Using PBEsol in the unnamed plane-wave code, we determined the pressure required for the change in volume per atom of Cu5Au5Sn2 (P2) to equal -4.498 % within 0.200 %. Runs are available at 2.5, 5, 7.5 and 10 GPa and at no other settings.

The first run was performed at 5 GPa and gave -3.178 %. As this exceeds the target and the direction of change was not yet known, we performed a further calculation at 2.5 GPa, which yielded -1.676 %.

A straight line through the last two points reaches the target at about 7.2 GPa. The nearest available setting is 7.5 GPa, which gave -4.546 %. With this value inside the tolerance, the search was concluded.